For TaCd3 (Cu3Au type), the question is which biaxial strain in the (001) plane brings the in-plane stress to 0.674 GPa, within 0.100 GPa. Runs with PBE in CP2K settle it. For this question the available settings are -1, -0.5, +0.5 and +1 %, and the answer must be drawn from among them.

Starting at +1 %, we find 1.191 GPa. It helps here to recall that more stretching needs more tensile stress. The value obtained so far is too high, so the next run uses +0.5 %, on the side this indicates, and yields 0.651 GPa. The target of 0.674 GPa is thus met within the tolerance, and the search ends. Exactly 0.674 GPa would lie, by interpolation between the runs, at about +0.521 %.